# The pressure at which SiH5CBrN2Cl2 (Pmm2) reaches a given minimum direct gap

Search for the pressure that brings the minimum direct gap of SiH5CBrN2Cl2 (Pmm2) to 1.455 eV, within 0.020 eV. The values are calculated with HSE06@PBE in GPAW. The crystal structures were relaxed beforehand with a different method, rev-vdW-DF2. The set of possible settings is fixed. It consists of 0, 0.5, 1, 1.5 and 2 GPa.

At 0.5 GPa, the first run gives 1.789 eV. A second run is needed to find the direction, since the value is too high. At 1 GPa it gives 1.671 eV. The last two runs define a straight line. It hits the target near 1.92 GPa. The run at 2 GPa, the nearest setting, gives 1.453 eV. That meets the tolerance, and the search stops after three runs.